# Screening of films with (110) faces for a chosen value of the ionisation energy

I ask which of 13 films with (110) faces has an ionisation energy of 4.7 eV, within 0.1 eV, and calculate the ionisation energy one candidate at a time with LDA in CP2K 2026.2. The structures used here had been relaxed beforehand with PBEsol, a different method. From earlier calculations, I have the following values of band gap for the candidates.

| candidate | crystal structure | film | band gap (eV) |
|---|---|---|---|
| ZrGeTe4(110) | Cmc2_1 | 3.8 Å | 1.03 |
| Pb3SeS2(110) | I4/mmm | 6.0 Å | 1.28 |
| Si(110) | C2/m | 13.9 Å, H-capped | 1.00 |
| BPC2(110) | – | 11 Å, B at the surface | 0.40 |
| ScN(110) | rock salt | 6.3 Å | 0.82 |
| NaTlGeF6(110) | F-43m | 8.8 Å | 5.11 |
| InAlN2(110) | I-42d | 6.6 Å | 0.98 |
| CsBrF(110) | I4/mmm | 9.1 Å | 2.49 |
| Si2N2O(110) | – | 9 Å, N at the surface | 3.84 |
| Al2O3(110) | C2/m | 5.7 Å | 3.85 |
| GaP(110) | zinc blende | 3.8 Å | 1.74 |
| ZnS(110) | zinc blende | 13.3 Å | 2.21 |
| NaC(110) | I4_1/acd | 11.9 Å | 3.18 |

Earlier results for films with (110) faces show that those with a larger band gap mostly have a higher ionisation energy. I use this trend to guide the choice of the next candidate.

A first calculation for Si2N2O(110) yields 7.2 eV. Too high. A crystal with a smaller band gap comes next, namely ScN(110) at 0.82 eV, which gives 3.8 eV. The last two results, joined by a straight line, place the target at a band gap of roughly 1.62 eV. I take GaP(110), whose band gap of 1.74 eV is closest, and obtain 5.7 eV. A linear estimate from the last two points gives a band gap of about 1.26 eV. I therefore calculate Pb3SeS2(110), with 1.28 eV the closest remaining, and get 4.6 eV. This crystal matches the target of 4.7 eV within the tolerance, so it is the one I was looking for. The search took four runs.